Which of these 9 crystals of four elements comes to a minimum direct gap of 1.112 eV, within 0.050 eV? Each is calculated in turn with PBE+D3 using VASP. The structures used here had first been relaxed with PBE. The candidates and their known mean atomic masses are as follows.

<table>
<tr><th>candidate</th><th>mean atomic mass (u)</th></tr>
<tr><td>CdSbS2Cl (Pnma)</td><td>67</td></tr>
<tr><td>RbAgAu6S4 (Cm)</td><td>125</td></tr>
<tr><td>AlGa2InSe6 (Cm)</td><td>76</td></tr>
<tr><td>AlGaIn2O6 (Cm)</td><td>42</td></tr>
<tr><td>SrHgPBr (Pmm2)</td><td>100</td></tr>
<tr><td>Cd2GeSnO6 (R3)</td><td>51</td></tr>
<tr><td>MgGe2PbN4 (Cm)</td><td>54</td></tr>
<tr><td>Mg2GeSnO6 (R3)</td><td>34</td></tr>
<tr><td>AlIn3As2P2 (R3m)</td><td>73</td></tr>
</table>

For crystals of four elements, previous calculations show a trend: as the mean atomic mass rises, the minimum direct gap mostly falls. A higher mean atomic mass therefore suggests a smaller minimum direct gap.

The calculation for Cd2GeSnO6, the first candidate, gives 0.663 eV. To raise the result, we choose Mg2GeSnO6, whose mean atomic mass of 34 u is lower. The calculation gives 2.512 eV. Based on a straight line through the last two values, the target lies at a mean atomic mass of approximately 47 u. The closest candidate not yet calculated is AlGaIn2O6, at 42 u, and its result is 1.476 eV. No crystal meeting the condition was found in three runs. Taken together with the guiding rule, the results narrow the wanted mean atomic mass to the interval between 42 u and 51 u. The untried candidates all lie outside it, so the search ends. The closest value obtained was 1.476 eV, for AlGaIn2O6.